The task: find the biaxial strain in the (001) plane at which WSiGe (I4mm) has a density of 10.90 g/cm³, to within 0.05 g/cm³. We compute with PBEsol in VASP. The set of possible settings consists of -3, -1.5, 0, +1.5 and +3 % and nothing in between.

At 0 %, the first calculation yields 11.14 g/cm³.
We know that stretching a crystal usually lowers its density. With the current value too high, this points to +3 %, which yields 10.62 g/cm³.
Through the last two results, a straight line hits the target near +1.4 %. At +1.5 %, the nearest setting we can use, we get 10.88 g/cm³.
With this run the target 10.90 g/cm³ is met within the tolerance. The search is complete after three runs.